Band gap of AlSb (wurtzite) as a function of strain along [0001] under uniaxial stress

We look for the strain along [0001] under uniaxial stress that brings the band gap of AlSb (wurtzite) to 1.08 eV. A deviation of 0.01 eV is allowed. The method is revPBE+D3(BJ), in CP2K. Runs are possible only at -2.25, -1.5, -0.75 and 0 %.

We begin at 0 % and get 1.14 eV. The first value was too high, and it came from an end setting. Only one direction is open. The next run uses −0.75 % and gives 1.08 eV. The value lies within the tolerance, so we stop.